Adjusting biaxial strain in the (110) plane to reach a target minimum direct gap for Sc2AlN3 (I4/mmm)

At which biaxial strain in the (110) plane does the minimum direct gap of Sc2AlN3 (I4/mmm) come to 0.38 eV within 0.01 eV? This was determined from a series of WC calculations performed with FLEUR MaX-R8.1. Structural relaxation had been carried out with PBE before the present calculations. Runs are available at -1.2, 0, +1.2 and +2.4 % and at no other settings.

At 0 %, the calculated value is 0.36 eV.

The value is too low. A further run at +2.4 % was needed to determine the direction of the trend, and gives 0.40 eV.

A straight line through the last two runs reaches the target at about +1.2 %. The nearest available setting is +1.2 %, which gives 0.38 eV.

With the target of 0.38 eV now matched within the tolerance, the search ends after three runs.